### Matching the in-plane stress of C (diamond) to a target value through the biaxial strain in the (001) plane

The aim is an in-plane stress of 10.256 GPa for C (diamond), within 2.000 GPa. The biaxial strain in the (001) plane required is searched for with PBEsol in Quantum ESPRESSO. No settings other than -2, -1, +1 and +2 % were considered in the runs.

The first calculation, at -2 %, results in -25.262 GPa. So far the value is too low. -1 % is tried next, since more stretching needs more tensile stress. It gives -12.175 GPa. A straight line through the last two runs reaches the target at about +0.7 %. The nearest available setting, +1 %, gives 11.305 GPa. The target is thus met within the tolerance after three runs.

Each run described above is listed in the table, in order of execution.

```
strain (%)  in-plane stress (GPa)
-2                        -25.262
-1                        -12.175
1                          11.305
```